**Finding the share of Sb replaced by P that gives ZnSnSb2 (I-42d) its wanted volume per atom**

At which share of Sb replaced by P does the volume per atom of ZnSnSb2 (I-42d) reach 23.6 Å³, within 0.4 Å³? Calculations with r2SCAN in VASP 6.6.1 answer this. Only the settings 0, 25, 50, 87.5 and 100 % are available for a run, and the search stays within them.

A first run at 25 % returns 29.1 Å³. The value is too high, but one run cannot tell us the direction. So we try 50 % and obtain 26.7 Å³. A linear estimate from the last two runs puts the target near 82 %. We run the nearest available setting, 87.5 %, and obtain 23.6 Å³. That is close enough to the target of 23.6 Å³, and the search ends here.